For Pd6Si2Ge (P-6), the pressure is sought at which the mean nearest-neighbour distance equals 2.4642 Å, with a tolerance of 0.0010 Å. The values are obtained from calculations with PBEsol in VASP. Results can be obtained at 0, 3, 6 and 9 GPa, and at no other settings.

The first run, at 9 GPa, gives 2.4453 Å. It is known that pressure usually brings the atoms closer together. As the value at this stage is too low, the search proceeds to 3 GPa, which gives 2.4636 Å. The target is thereby reached within the tolerance, and the search closes after two runs.